The question: which of 12 crystals of three elements has a minimum direct gap of 4.519 eV, within 0.200 eV? We calculate the minimum direct gap with PBEsol in Quantum ESPRESSO, one candidate at a time. Before these calculations, the crystal structures were relaxed with a different method, r2SCAN.

Here are the candidates with their known mean atomic mass:

```
candidate	mean atomic mass (u)
WMoO6 (P4/nmm)	47.0
Al5Ga3As8 (P3m1)	59.0
LaYO3 (Pnma)	55.2
Zr3HfO8 (C222)	48.3
CaCO3 (R-3c)	20.0
KSrI3 (P4/mbm)	101.5
CaCO3 (Pnma)	20.0
Zr3HfS8 (C222)	59.1
BPO4 (I-4)	17.6
HfSiC2 (P3m1)	57.6
Li2TiF6 (P4_2/mnm)	19.5
CdSnO3 (C2/m)	55.8
```

For crystals of three elements, earlier results suggest a simple rule: a higher mean atomic mass mostly means a smaller minimum direct gap. We follow it here. Starting with CdSnO3, we get 0.752 eV. Since the result is below the target, we pick BPO4, with a lower mean atomic mass of 17.6 u. Result: 7.707 eV. The value is too high. Going to a higher mean atomic mass, the next candidate is Zr3HfO8 at 48.3 u, giving 3.995 eV. Drawing a straight line through the two latest results, we expect the target near a mean atomic mass of 44.0 u. We take WMoO6 (47.0 u) and get 0.156 eV. This goes against the rule of thumb: WMoO6 takes us further from the target. The mean atomic mass is only part of the story, so we keep looking. Since the result is below the target, we pick Li2TiF6, with a lower mean atomic mass of 19.5 u. Result: 4.595 eV. This crystal meets the target, and we stop after five runs.